**Adjusting strain along [11-20] under uniaxial stress to reach a set minimum direct gap for GaSe (P-6m2)**

At which strain along [11-20] under uniaxial stress does the minimum direct gap of GaSe (P-6m2) reach 0.671 eV, within 0.020 eV? This is answered with LDA calculations in GPAW 26.7.0 with local orbitals. The crystal structures had been relaxed with PBE+D3(BJ) before these calculations. Calculations can be carried out only at the following settings: -1.2, 0, +1.2 and +2.4 %.

At 0 %, the first run gives 0.569 eV. A second run at +2.4 % is needed, as the value is too low and one point does not show the direction. It gives 0.344 eV. A straight line through the last two runs reaches the target at about −1.1 %. The nearest available setting is −1.2 %, which gives 0.680 eV. That result lies within the tolerance, so the search stops here after three runs.